At which biaxial strain in the (001) plane does the minimum direct gap of Y3BePS4 (P-43m) reach 3.09 eV, within 0.02 eV? We answer this with PBE0@PBE calculations in GPAW. Before these calculations, all structures had been relaxed with PBE. Only the settings -4.5, -3, -1.5 and 0 % can be used.

A first calculation at 0 % yields 3.32 eV. The search started at an end of the range. That result is too high. The remaining settings all lie on one side. We run −3 % next and obtain 3.10 eV. This lies within the tolerance. The search stops here, after two runs.